Finding the biaxial strain in the (010) plane at which AlCo (Cm) reaches a target strain normal to the plane

We look for the biaxial strain in the (010) plane that brings the strain normal to the plane of AlCo (Cm) to -0.65 % (tolerance 0.20 %), using PBEsol in GPAW. Runs are possible only at -2, -1, +1 and +2 %.

A run at +2 % opens the search with -1.46 %. The current result is too low. It is known that a crystal that is stretched in a plane usually gets thinner across it. This points to +1 %, which gives -0.78 %. The target of -0.65 % is reached at +1 %, where the value is -0.78 %.